### Screening crystals that contain sulfur by minimum direct gap

The target is a minimum direct gap of 0.891 eV, with a tolerance of 0.100 eV. There are 15 crystals that contain sulfur to choose from. Each minimum direct gap comes from a PBEsol+D3(BJ) calculation in SIESTA 5.4.2. Geometries were taken from a PBE relaxation done beforehand. The table below gives the known mean atomic mass of every candidate.

| candidate | mean atomic mass (u) |
|---|---|
| Mg2SeS (R3m) | 39.9 |
| InPS4 (I-4) | 45.7 |
| CsKH4SO5 (Cm) | 24.0 |
| CsCuH4SO5 (Cm) | 26.0 |
| MgZn3Se2S2 (P3m1) | 55.3 |
| CsLiH4SO5 (Cm) | 21.3 |
| ZnS (R3m) | 48.7 |
| Zn3Se2S (P3m1) | 64.4 |
| Zn3HgS4 (Cm) | 65.6 |
| Zn5CdSeS5 (P3m1) | 56.5 |
| LaSO (Cmce) | 62.3 |
| BaAg2SnS4 (I222) | 75.0 |
| Zn5TeSeS3 (Imm2) | 63.0 |
| AlAgSeS (Cc) | 61.5 |
| CsAgH4SO5 (Cm) | 29.7 |

Among crystals that contain sulfur, a higher mean atomic mass usually goes with a smaller minimum direct gap. The search uses this to pick the next candidate.

For CsKH4SO5, the first candidate, the minimum direct gap is 4.275 eV. The last result is too high. A higher mean atomic mass should help, so BaAg2SnS4 (75.0 u) is calculated. It gives 0.945 eV. This crystal meets the target. No further candidates were checked.